The aim is to find the strain along [0001] under uniaxial stress at which Zn2TeSe (R3m) has a volume per atom of 26.91 Å³, within 0.02 Å³. Each run is a SevenNet-0 calculation in SevenNet. Calculations are limited to 0, +1, +2 and +3 %.

Starting at 0 % gives 26.56 Å³.

The result so far is too low, and stretching a crystal usually gives it more volume. This points to +2 %. Result: 26.79 Å³.

From the last two runs, a linear estimate gives roughly +3.0 %. The closest setting that can be used is +3 %. It yields 26.91 Å³.

This matches the target within tolerance. Three runs in total.